Dependence of the lattice parameter a of GaAlN2 (R3m) on share of Ga replaced by Sc

At what share of Ga replaced by Sc does the lattice parameter a of GaAlN2 (R3m) come to 3.191 Å, within 0.007 Å? Calculations with PBEsol in the unnamed plane-wave code answer this. Results are available solely for 0, 33.3, 66.7 and 100 %.

Initially, at 100 %, the value is 3.249 Å. Since the result at the extreme setting was already too high, the search continues on the one remaining side with 66.7 %, which gives 3.209 Å.

The last step went the right way but not far enough, so 33.3 % is next, giving 3.176 Å. The target of 3.191 Å lies between the results for the adjacent settings 33.3 % and 66.7 %, neither of which is within the tolerance. The search therefore ends without a match. The nearest result, 3.176 Å, belongs to 33.3 %, and linear interpolation places the target at about 48 %.